Goal: find the biaxial strain in its plane at which ZnCl2 (single layer) has a band gap of 6.10 eV within 0.01 eV, using HSEsol calculations in VASP. All crystal structures had been relaxed with PBEsol before these calculations. At settings other than -0.75, 0, +0.75 and +1.5 %, no runs can be done.

At 0 %, the first run gives 6.19 eV. With the value above target and no direction yet known, a run at +1.5 % follows and yields 6.10 eV. This falls within the tolerance, so the search for 6.10 eV ends with two runs.